**Searching crystals that contain tin for a target effective hole mass**

Which of 10 crystals that contain tin has an effective hole mass of 0.19 mₑ, within 0.03 mₑ? We calculate the effective hole mass one candidate at a time with GLLB-SC in GPAW. Prior to these calculations, each structure was relaxed using PBEsol. Known values of the minimum direct gap, taken from earlier calculations, are given for all candidates in the table.

\begin{tabular}{lrr}
\hline
candidate & structure & minimum direct gap (eV) \\
\hline
SiSnC2 & R3m & 2.92 \\
Si5SnC6 & Cm & 2.19 \\
ZrSn3S8 & R-3m & 1.75 \\
Si4GeSn & Imm2 & 0.62 \\
CsRbSnF6 & P3m1 & 9.51 \\
ZrSnS4 & Imma & 1.31 \\
MgCu2SnS4 & I-4 & 1.51 \\
SiGe5Sn3C9 & P31m & 2.66 \\
GeSnTeS & R3m & 0.37 \\
CdHgSnSe4 & I-4 & 1.05 \\
\hline
\end{tabular}

The choice is guided by earlier results for crystals that contain tin: where the minimum direct gap is larger, the effective hole mass is mostly larger as well. We start with GeSnTeS, which gives 0.09 mₑ. The value lies below the target. Next is ZrSnS4, whose minimum direct gap of 1.31 eV is larger, and it gives 0.73 mₑ. The linear estimate from the last two results is a minimum direct gap of about 0.52 eV. Si4GeSn, with 0.62 eV, is nearest among those left and gives 0.18 mₑ. The search is therefore over: this crystal meets 0.19 mₑ.